# Search across crystals that contain barium for a given Young's modulus

This workflow searches 12 crystals that contain barium for a Young's modulus of 25 GPa, accepting results within 4 GPa. Each candidate is calculated in turn with PET-OMAD-S in UPET 0.3.1. The mean nearest-neighbour distance of each candidate is known from earlier calculations and is listed below.

| candidate | mean nearest-neighbour distance (Å) |
|---|---|
| BaMgAl3 (I-4m2) | 2.87 |
| BaSr3O4 (Pm-3m) | 2.62 |
| BaHfInSi2 (Cmmm) | 2.75 |
| BaCd2P2 (P-3m1) | 2.76 |
| BaSr3Te4 (Pm-3m) | 3.35 |
| Ba3SrBr2N2 (Pm) | 2.85 |
| BaI2 (P-62m) | 3.51 |
| BaCa2BiN (P4/mmm) | 2.73 |
| BaNaAl8 (Cmmm) | 2.80 |
| BaCd2Sb2 (P-3m1) | 2.99 |
| Ba5Br8Cl2 (P4/n) | 3.19 |
| BaBC7 (Amm2) | 1.61 |

The choice of candidate is guided by earlier results for crystals that contain barium: in these, the mean nearest-neighbour distance and Young's modulus mostly move in opposite directions, so a larger mean nearest-neighbour distance points to a lower Young's modulus.

For the first candidate, BaSr3Te4, the result is 49 GPa.

The result lies above the target. We therefore move to a larger mean nearest-neighbour distance and try BaI2 (3.51 Å), which gives 25 GPa.

That matches the target within the tolerance, and the search stops.